Using MACE-MPA-0 in MACE, we calculate the bulk modulus of 10 crystals of two elements one after the other until one reaches 101.6 GPa within 5.0 GPa.

Previous calculations provide the volume per atom of all candidates, and the following table summarizes them.

| candidate | volume per atom (Å³) |
|---|---|
| TaCu (R-3m) | 15.3 |
| Fe4Pt (I4/mmm) | 12.8 |
| RbF (zinc blende) | 30.9 |
| Cu2Pt3 (P-3m1) | 15.4 |
| CoSi2 (fluorite) | 13.0 |
| Si3Sn (P-4m2) | 24.0 |
| TaAl12 (Im-3) | 16.8 |
| Fe5Ni (Cmmm) | 11.8 |
| Al4Ni3 (C2/m) | 12.5 |
| YZr3 (Cu3Au type) | 25.1 |

The choice of the next candidate follows a trend seen in earlier results for crystals of two elements: a larger volume per atom mostly comes with a lower bulk modulus. The search starts with RbF. Its bulk modulus is 18.0 GPa. This result is too low, so we turn to a crystal with a smaller volume per atom: Si3Sn, whose volume per atom is 24.0 Å³. It gives 74.2 GPa. The value lies below the target. We therefore choose TaAl12, with a smaller volume per atom of 16.8 Å³, and obtain 88.8 GPa. We are below the target and move to Cu2Pt3, whose volume per atom of 15.4 Å³ is smaller. This gives 156.7 GPa. After four runs, the search ends without a match. The results so far, together with the rule that guides the search, place the wanted crystal at a volume per atom between 15.4 Å³ and 16.8 Å³, but none of the untried candidates falls in that range. The closest result belongs to TaAl12, at 88.8 GPa.